## Screening crystals that contain oxygen for a chosen minimum direct gap

This section records a search among 14 crystals that contain oxygen for one with a minimum direct gap of 4.89 eV, within 0.20 eV. Each candidate was calculated in turn with HSE06 in VASP. The table below lists the formation energy of each candidate, taken from earlier calculations.

```
candidate   structure  formation energy (eV/atom)
SrHfO3           R-3c                     -3.5507
Ca8Bi3AsO2       Amm2                     -1.6758
ScHfTaO6       P4_2nm                     -3.4798
Zn2GaNO2       Cmc2_1                     -1.2246
KNbO3             R3m                     -2.6529
Ba2TaBiO6         R-3                     -2.6225
La2MgSiO6         R-3                     -3.3309
NbAlPb2O6       Fm-3m                     -2.2175
Ba2HfTiO6      P4/mmm                     -3.4050
TiGeO4          I-4m2                     -2.4549
InBiO3             Cm                     -1.3621
CdSnO3            R-3                     -1.4938
WO3            P4/nmm                     -2.1207
VCuO3             R-3                     -1.7772
```

For crystals that contain oxygen, earlier results indicate that a higher formation energy mostly goes with a smaller value of minimum direct gap, and I chose the candidates with this in mind.

The first candidate is Ba2TaBiO6, and its minimum direct gap comes out as 3.64 eV. The result lies below the target, so the next candidate was La2MgSiO6, with a lower formation energy of -3.3309 eV/atom. Its result is 5.78 eV. That is too high, so I turned next to a crystal with a higher formation energy: KNbO3, whose formation energy is -2.6529 eV/atom. It gives 4.89 eV. This is the crystal sought, with a value that matches 4.89 eV within the tolerance.